Out of 11 crystals that contain copper, one with a bulk modulus of 116.0 GPa is sought, within 4.0 GPa. Each candidate is calculated in turn with MACE-MPA-0 in MACE 0.3.16.

Known values of the volume per atom, from earlier calculations, are listed for each candidate below.

\begin{tabular}{lr}
\hline
candidate & volume per atom (Å³) \\
\hline
Co5Cu2Ag (Pm) & 12.1 \\
Al3Cu3Ir2 (P-6m2) & 14.8 \\
BaNiCuP2 (I-4m2) & 19.3 \\
Mg3Cu5O8 (Pm) & 11.9 \\
CrAlCuSb (P2\_1) & 16.3 \\
GaCuO2 (P3m1) & 12.7 \\
CoCu2Pt (Pmmm) & 12.8 \\
CoNi6Cu (P4/mmm) & 11.1 \\
ZrZnCu2Se4 (I-42m) & 23.9 \\
ScGaCu2O4 (P-3m1) & 12.4 \\
Ti3Al2Cu (P2/m) & 15.6 \\
\hline
\end{tabular}

Previous results for crystals that contain copper suggest a link: a larger volume per atom mostly comes with a lower bulk modulus. The choice of candidates follows this.

1. The first calculation, for Co5Cu2Ag, gives 158.5 GPa.
2. The result is above the target. A crystal with a larger volume per atom is next, Ti3Al2Cu at 15.6 Å³, and it gives 117.8 GPa.

This crystal is the one that was looked for, and the search ends after two runs.